Which share of In replaced by Ga gives InSe (R3m) the lattice parameter b I want

To find the share of In replaced by Ga at which the lattice parameter b of InSe (R3m) comes to 3.8410 Å, give or take 0.0100 Å, I did a series of PBE+D3(BJ) runs in VASP. Runs are possible at 0, 25, 50, 75 and 100 % and at no other settings.

At 100 % the result is 3.7765 Å. Since the starting setting was already an extreme one and the result was too low, I could only move in one direction. The next run, with 75 %, gives 3.8361 Å. This meets the target of 3.8410 Å within the tolerance, and I stopped after two runs.